Among 9 films with (11-20) faces, the goal is an ionisation energy of 4.56 eV, within 0.08 eV. Candidates are calculated individually with optB88-vdW using CP2K. For the structures themselves, a relaxation with r2SCAN was done first, and these calculations start from it.

The band gap values below come from earlier calculations, one for each candidate.

| candidate | crystal structure | film | band gap (eV) |
|---|---|---|---|
| Al2GaAsP2(11-20) | P3m1 | 3.9 Å | 2.142 |
| Sr2Au2AsP(11-20) | P-6m2 | 8.8 Å | 0.416 |
| GaInAs2(11-20) | R3m | 8.3 Å | 0.941 |
| ZnCd4Te5(11-20) | R3m | 9.1 Å | 1.548 |
| NaSbO3(11-20) | R-3 | 8.0 Å | 1.936 |
| GaCuO2(11-20) | R-3m | 8.9 Å | 0.584 |
| TaSiC2(11-20) | R3m | 6.4 Å | 0.227 |
| Cs2O(11-20) | R-3m | 8.2 Å | 0.694 |
| ZnHgSeS(11-20) | P3m1 | 8.1 Å | 1.362 |

In films with (11-20) faces, the band gap and ionisation energy have tended to move together in earlier results: a larger band gap mostly means a higher ionisation energy. That guides the search.

Starting with ZnHgSeS(11-20), the calculated ionisation energy is 6.04 eV.

That is too high, so the next candidate should have a smaller band gap: GaCuO2(11-20), with 0.584 eV. It gives 4.94 eV.

Drawing a straight line through the last two points, the target corresponds to a band gap near 0.315 eV. The nearest remaining crystal is TaSiC2(11-20) (0.227 eV), which gives 4.55 eV.

That is within tolerance, so this crystal is the answer to the search.